### Search over biaxial strain in the (111) plane for a target density in CdSe (zinc blende)

We asked at which biaxial strain in the (111) plane the density of CdSe (zinc blende) reaches 5.50 g/cm³, to within 0.01 g/cm³, and answered this with PBE+D3(BJ) calculations in Quantum ESPRESSO. Runs could be performed only at -1.5, -0.75, 0, +0.75 and +1.5 %.

Starting at 0 %, we obtain 5.55 g/cm³. Our value is too high. We know that stretching a crystal usually lowers its density, so the next setting to try is +0.75 %, and it yields 5.50 g/cm³. This value is close enough to the target of 5.50 g/cm³, and no further runs are needed.